# Identifying a crystal with a prescribed volume per atom among crystals of three elements

Among 15 crystals of three elements, one with a volume per atom of 12.87 Å³ within 0.70 Å³ is sought. Candidates are calculated one after the other with PBE+D4 using CP2K. Values of the mean atomic mass, available beforehand for every candidate, are collected in the table below.

| candidate | structure | mean atomic mass (u) |
|---|---|---|
| SrCu2O2 | I4_1/amd | 49.34 |
| MgZnO2 | Cmmm | 30.42 |
| NaCaO2 | P4/mmm | 23.77 |
| Al2AsP | R3m | 39.96 |
| MgZnTe2 | R3m | 86.22 |
| ZnIn2Se4 | spinel | 87.27 |
| Hg2TeSe | P-4m2 | 151.94 |
| ZnCdSe2 | R3m | 83.93 |
| LiAgH3 | R3c | 23.57 |
| Al3AsP2 | I-4m2 | 36.30 |
| Bi2SeO2 | I4/mmm | 105.79 |
| CsCaF3 | cubic perovskite | 46.00 |
| AlTlP2 | R3m | 73.33 |
| KBiO2 | R-3m | 70.02 |
| CdZnS2 | R3m | 60.48 |

In selecting candidates, use is made of the observation, based on earlier results for crystals of three elements, that a higher mean atomic mass is mostly associated with a larger volume per atom.

Starting with ZnCdSe2, the calculated volume per atom is 25.84 Å³. Since the result exceeds the target, the next candidate is chosen with a lower mean atomic mass. This is LiAgH3, with a mean atomic mass of 23.57 u, and its calculation yields 9.28 Å³. A linear estimate from the last two results puts the target near a mean atomic mass of 36.66 u. The closest remaining candidate is Al3AsP2 (36.30 u), which yields 21.11 Å³. Linear estimation from the two latest results indicates a mean atomic mass of about 27.43 u. Of those remaining, MgZnO2 (30.42 u) is the nearest, and it gives 12.73 Å³. The deviation from the target lies within the tolerance. This crystal is accordingly the one sought, found after four runs.